Setting the mean nearest-neighbour distance of Nb3CN2 (Pmmn) by varying the biaxial strain in the (001) plane

Our question concerns Nb3CN2 (Pmmn): which biaxial strain in the (001) plane yields a mean nearest-neighbour distance of 2.1308 Å within 0.0020 Å? We proceed by running PET-OMAD-S calculations in UPET. Since calculations could be done at -3, -2, -1 and 0 % only, the question must be answered among these values.

The search opens with a run at 0 %, which gives 2.1698 Å.

The value so far is too high. Since stretching a crystal usually moves its atoms apart, the next setting to try is -1 %, which gives 2.1641 Å.

That was in the right direction but fell short, so the next run is at -2 %, further along, which gives 2.1492 Å.

Drawing a straight line through the last two results, we expect the target near -3.2 %. We therefore run at -3 %, the closest available setting, and obtain 2.1317 Å.

That is close enough to 2.1308 Å, and the search stops after four runs.